The aim is a pressure of 0.51 GPa for CsPbBr3 (cubic perovskite), within 0.06 GPa, by changing the biaxial strain in the plane normal to [001]. Each setting was calculated with PBEsol, using the unnamed code. One thing to be aware of is that the setting cannot be varied freely. Runs are possible at -3, -2.4, -1.8, -1.2 and −0.6 % and at no other values.

Starting at −2.4 %, the value is 1.07 GPa. The current result is too high, and stretching a crystal lowers the pressure in it. Putting those two together, the next setting to try was −1.2 %. It gave 0.49 GPa. Since this is within the tolerance, the search is finished, with two runs in total. By interpolation between the runs, the setting for exactly 0.51 GPa is about −1.241 %.